## Searching crystals that contain magnesium for a given effective hole mass

We're looking among 10 crystals that contain magnesium for one with an effective hole mass of 0.45 mₑ, to within 0.02 mₑ. We work through them one by one, using r2SCAN in the unnamed plane-wave code. Let's start from what we have: the band gap of every candidate, known from earlier calculations.

| candidate | structure | band gap (eV) |
|---|---|---|
| MgZn4S5 | I-4m2 | 2.89 |
| Mg3ZnSe4 | P-43m | 2.81 |
| MgSn2Pb3Te6 | C2/m | 0.77 |
| Na4MgTe2Cl2 | I4/mmm | 1.35 |
| MgCd2HgSe4 | I-42m | 1.12 |
| MgZrAl2O6 | R32 | 4.39 |
| Mg2Zn2CdS5 | I-4m2 | 2.64 |
| Mg5ZnSe6 | P4/mmm | 1.06 |
| LiMg2InS4 | I-42m | 3.29 |
| MgHgTe2 | P3m1 | 0.62 |

In crystals that contain magnesium, the trend from earlier results is that the effective hole mass is mostly larger where the band gap is larger. We'll let that guide the choice.

First up is LiMg2InS4: 0.69 mₑ. Since the result is above the target, we pick Na4MgTe2Cl2 with its smaller band gap of 1.35 eV. That gives 0.55 mₑ. Too high. Next is MgSn2Pb3Te6, whose band gap is smaller at 0.77 eV, and it gives 0.13 mₑ. Fitting a straight line through the last two results, we'd want a band gap of roughly 1.21 eV. MgCd2HgSe4 comes closest among the rest at 1.12 eV. It gives 0.28 mₑ. If you put the results so far next to the rule that guided the search, the window for band gap is 1.12 eV to 1.35 eV. That's where the crystal we're after should be. The trouble is that none of the remaining candidates lands there. Our nearest result is for Na4MgTe2Cl2: 0.55 mₑ.